## Films that contain indium: search for a set surface energy

This search looked for a crystal among 13 films that contain indium whose surface energy came to 0.285 J/m² within 0.070 J/m², calculating each candidate in turn with PBEsol in VASP 6.6.1. Earlier calculations had already given the mean nearest-neighbour distance of every candidate. These values were as follows.

| candidate | crystal structure | film | mean nearest-neighbour distance (Å) |
|---|---|---|---|
| AlGa2In2As5(11-20) | R3m | 6.2 Å | 2.4998 |
| InAu2Sb(100) | Pmmn | 8.7 Å | 2.7531 |
| InTe(110) | C2/m | 16.6 Å | 2.8960 |
| GaIn3N4(010) | Cm | 5.2 Å | 2.0001 |
| GaIn2As2P(11-20) | P3m1 | 4.2 Å | 2.4537 |
| Al2Ga2InSb5(11-20) | R3m | 6.6 Å | 2.6737 |
| Ga4InSb4P(010) | Cm | 8.6 Å | 2.5415 |
| ZnInNiBi(11-20) | P3m1 | 4.3 Å | 2.5100 |
| ScIn2Cu3O6(010) | C2/m | 9.8 Å | 1.8889 |
| Al2GaIn2As5(010) | Cm | 8.3 Å | 2.4792 |
| Sc4InN5(100) | C2/m | 18.4 Å | 2.1457 |
| ScInN2(11-20) | R-3m | 8.1 Å | 2.1728 |
| InC(0001) | P6_3/mmc | 7.5 Å | 2.2161 |

Among films that contain indium, a larger mean nearest-neighbour distance had mostly gone with a lower surface energy in earlier results, and the candidates were chosen accordingly.

Calculation began with ScIn2Cu3O6(010), whose surface energy came out at 0.950 J/m².

This was too high, so a crystal with a larger mean nearest-neighbour distance came next: ScInN2(11-20), with 2.1728 Å. It gave 2.262 J/m².

With ScInN2(11-20), the result went the wrong way despite the rule of thumb, which showed that the mean nearest-neighbour distance alone did not settle the matter. The search was continued. A result that high called for a larger mean nearest-neighbour distance. The next candidate, InTe(110), with a mean nearest-neighbour distance of 2.8960 Å, gave 0.272 J/m².

This was the crystal that had been looked for, and the search ended.